Among 12 crystals that contain lead, we seek one with an effective hole mass of 0.720 mₑ within 0.050 mₑ. The effective hole mass is calculated for one candidate at a time with SCAN in VASP. All calculations were performed on structures previously relaxed at the PBE level.

Previously calculated values of the minimum direct gap are available for all candidates and are reported in the table that follows.

| candidate | minimum direct gap (eV) |
|---|---|
| HfTiPb2O6 (P4mm) | 3.2 |
| CdPbTeS (R3m) | 1.1 |
| HfAl2PbO6 (Imm2) | 3.8 |
| ZnPb4Te3S2 (Cm) | 1.4 |
| Pb5Te4S (I4/mmm) | 0.6 |
| HfPb4O6 (R-3c) | 1.9 |
| MgPb2SeS2 (Immm) | 1.6 |
| Zr2Pb3O7 (I4/mmm) | 2.4 |
| PbBrF (P4/nmm) | 2.9 |
| ZnPbS2 (P3m1) | 1.8 |
| PbClF (P4/nmm) | 3.7 |
| Cs2Pb2I3Br3 (Pmmm) | 1.6 |

Among crystals that contain lead, previous calculations indicate that a larger minimum direct gap generally accompanies a larger effective hole mass, and the selection is made accordingly.

1. For the first candidate, HfPb4O6, the calculation yields 0.816 mₑ.
2. The result being too high, the search proceeds to Cs2Pb2I3Br3, whose minimum direct gap of 1.6 eV is smaller. It returns 0.171 mₑ.
3. Drawing a straight line through the last two points, the target corresponds to a minimum direct gap near 1.9 eV. Of those left, ZnPbS2 is closest at 1.8 eV, and its result is 0.607 mₑ.

The search ends without a crystal meeting the target of 0.720 mₑ. Given the computed values and the selection rule, a suitable crystal should have a minimum direct gap in the range 1.8 eV to 1.9 eV, yet no untried candidate lies in that range. The nearest value, 0.816 mₑ, was obtained for HfPb4O6.